Among 14 crystals of space group Cm, I search for a band gap of 1.110 eV within 0.100 eV, using r2SCAN in GPAW for one candidate after another.

For each candidate, the formation energy is available from earlier calculations:

| candidate | formation energy (eV/atom) |
|---|---|
| Sc2Ge2Te4S | -0.8469 |
| Na4Mg4SbP3 | -0.5531 |
| Ga2InBi2As | -0.1406 |
| Al2In4SbP5 | -0.3951 |
| Mg3Zn4Cd2Se9 | -1.0260 |
| MgZnCd3Te5 | -0.6573 |
| Al6SbAs2P3 | -0.6001 |
| Cd4Te3S | -0.5952 |
| TaNbBiAs | -0.1642 |
| Si11Ge | 0.0197 |
| LaAl2Bi5O12 | -2.0280 |
| HfTi3VN5 | -1.7478 |
| ScAl3N4 | -1.6101 |
| GeSnSb2Te4Se | -0.1066 |

In earlier results for crystals of space group Cm, the band gap mostly falls as the formation energy rises, so a higher formation energy points to a smaller band gap. I picked candidates on that basis.

The first candidate is Al2In4SbP5, with a band gap of 0.523 eV. That is too low, so I take a crystal with a lower formation energy next: MgZnCd3Te5, with -0.6573 eV/atom. It gives 1.547 eV. From a straight line through the last two points, the target should lie at a formation energy of about -0.5454 eV/atom. Among the remaining crystals, Na4Mg4SbP3 at -0.5531 eV/atom is closest. It gives 0.657 eV. The last result falls short, so I turn to Al6SbAs2P3, whose formation energy of -0.6001 eV/atom is lower. This gives 1.048 eV. This crystal meets the target of 1.110 eV, which ends the search.